Which of 10 crystals that contain indium has an effective hole mass of 1.8 mₑ, within 0.1 mₑ? Runs with WC in GPAW 26.7.0 test one candidate at a time. The crystal structures were relaxed beforehand with PBEsol, a different method.

Table: minimum direct gap for each candidate, from earlier calculations.

```
candidate,minimum direct gap (eV)
Al3InO6 (R3),3.7
Ga2InAs2P (I-4m2),0.4
In5AsP4 (I-4),0.3
AlGaInAs3 (Imm2),0.4
Al2InSb2As (Cm),0.5
Al2InAsP2 (P3m1),1.0
InCo3O6 (R3),0.5
GaIn2P3 (I-4m2),0.8
AlGaIn2O6 (P-6m2),2.1
ScInO3 (C2/m),3.0
```

Among crystals that contain indium, a larger minimum direct gap mostly goes with a larger effective hole mass, according to earlier results. We use this to choose the next candidate.

Al2InAsP2 is calculated first. The effective hole mass is 0.2 mₑ.

Too low. So the next candidate has a larger minimum direct gap. This is ScInO3, at 3.0 eV. Result: 2.7 mₑ.

A straight line through the last two results puts the target at a minimum direct gap of about 2.3 eV. Of the candidates left, AlGaIn2O6 comes nearest with 2.1 eV, and it gives 1.8 mₑ.

This crystal is the one sought. The search ends.